### A target phonon-limited resistivity at 300 K among crystals that contain vanadium

Calculations with r2SCAN in the unnamed code are used to find which of 11 crystals that contain vanadium reaches a phonon-limited resistivity at 300 K of 32.1 μΩ cm, within 1.0 μΩ cm. We go through the candidates one by one. Earlier calculations provide a useful starting point. The table lists the Drude plasma energy of every candidate.

| candidate | structure | Drude plasma energy (eV) |
|---|---|---|
| TaVN | P3m1 | 5.3 |
| VS | WC type | 4.6 |
| V5Al | Cmmm | 3.8 |
| TaVN2 | P-6m2 | 2.7 |
| VRe | CsCl type | 5.4 |
| VMoC2 | P-3m1 | 4.9 |
| NbVMo2 | P4/mmm | 8.0 |
| VH2 | fluorite | 5.1 |
| Ta2VCN2 | Pm | 3.5 |
| TiTaVN3 | P-6 | 3.2 |
| Nb2VCN2 | P-6m2 | 3.7 |

A trend from earlier results guides the choice. Among crystals that contain vanadium, those whose Drude plasma energy is higher mostly have a phonon-limited resistivity at 300 K that is lower.

The first candidate is VRe, which gives 10.6 μΩ cm.

We are below the target, so the next crystal should have a lower Drude plasma energy. Ta2VCN2 fits, with 3.5 eV, and gives 32.5 μΩ cm.

That is close enough to 32.1 μΩ cm, and the search ends with this crystal.